Among 10 crystals of two elements, one with a density of states near the Fermi level of 0.371 states/eV per atom, within 0.040 states/eV per atom, is sought. The density of states near the Fermi level is obtained with PBEsol in GPAW 26.7.0, one candidate per run.

The volume per atom of each candidate is known from earlier calculations and is listed below.

| candidate | volume per atom (Å³) |
|---|---|
| CoCu (Pmm2) | 10.94 |
| GeSn (Fmmm) | 22.74 |
| TaC (WC type) | 11.34 |
| GePb7 (P-43m) | 38.29 |
| AlAg (NiAs type) | 16.28 |
| Os3Si (Fm-3m) | 13.70 |
| LiMg (CsCl type) | 19.96 |
| NaPb3 (Cu3Au type) | 28.36 |
| CoNi2 (fluorite) | 12.43 |
| CuAg (CsCl type) | 14.10 |

The candidates are crystals of two elements. For such crystals of two elements, earlier results link a larger volume per atom with a lower density of states near the Fermi level in most cases. The choice relies on this link.

Starting with CoCu, the result is 1.083 states/eV per atom. Above target. Next is GeSn, chosen for its larger volume per atom (22.74 Å³), with the result 0.370 states/eV per atom. This is within the tolerance. The search ends after two runs with this crystal.